**Finding a target elastic constant C12 among crystals with the rock-salt structure**

In this part I wanted to find out which of 13 crystals with the rock-salt structure has an elastic constant C12 of 119.7 GPa, within 6.0 GPa. I calculated the elastic constant C12 for one candidate at a time with PBE in Quantum ESPRESSO 7.5. I started from earlier calculations of the formation energy, which I collected for all candidates in this table:

```
candidate	formation energy (eV/atom)
TiC	-0.895
GeC	1.212
CaSe	-2.030
HfC	-0.999
BaTe	-1.809
TaN	-0.858
SiC	0.468
ScBi	-0.681
SnSb	0.007
ScAs	-1.379
NiH	-0.037
CuO	-0.393
LiCl	-1.863
```

For crystals with the rock-salt structure, earlier results suggest that the elastic constant C12 is mostly higher when the formation energy is higher. I used this rule to pick candidates.

I began the search with CuO and obtained 167.8 GPa. To bring the result down, I went to HfC, which has a lower formation energy (−0.999 eV/atom). Its result was 104.0 GPa. A straight line through the last two results puts the target at a formation energy of about −0.850 eV/atom. Of the candidates left, TaN (−0.858 eV/atom) comes nearest, and it gave 141.2 GPa. The value was too high. I therefore picked TiC, with a lower formation energy of −0.895 eV/atom, and got 120.4 GPa. This crystal is the one I was looking for, so the search ended there.